# Search among crystals that contain carbon for a target density of states at the Fermi level

We set out to find which of 15 crystals that contain carbon has a density of states at the Fermi level of 0.41 states/eV per atom, within 0.04 states/eV per atom, calculating the density of states at the Fermi level with PBE in the unnamed code for one candidate at a time. We started from the known mean atomic mass of all candidates, given in the table below.

| candidate | mean atomic mass (u) |
|---|---|
| Si2GeC (R3m) | 35.20 |
| Zr2NbC3 (P-3m1) | 51.90 |
| TaCr2MoCN3 (P3m1) | 54.37 |
| Ir4C (Pm-3m) | 156.18 |
| NbW2C3 (P-3m1) | 82.77 |
| Fe4C (Pm-3m) | 47.08 |
| Zr3NbC4 (Pm-3m) | 51.83 |
| Ni6Sn2C (P-62m) | 66.84 |
| Si2GeC (P6_3mc) | 35.20 |
| GePb2C (R3m) | 124.76 |
| Si3C (P-4m2) | 24.07 |
| TaSiC2 (P6_3mc) | 58.26 |
| GeC (Cm) | 42.32 |
| SiSnPbC (P3m1) | 91.50 |
| Si7C (Pm) | 26.08 |

The selection was guided by the trend seen earlier for crystals that contain carbon, in which a higher mean atomic mass mostly comes with a higher density of states at the Fermi level.

Our starting point was Si3C, for which the calculation gave 0.11 states/eV per atom. The result was too low. We therefore chose a candidate with a higher mean atomic mass, TaCr2MoCN3 with 54.37 u, and obtained 0.38 states/eV per atom. This is the crystal that was sought, so the search ended here after two runs.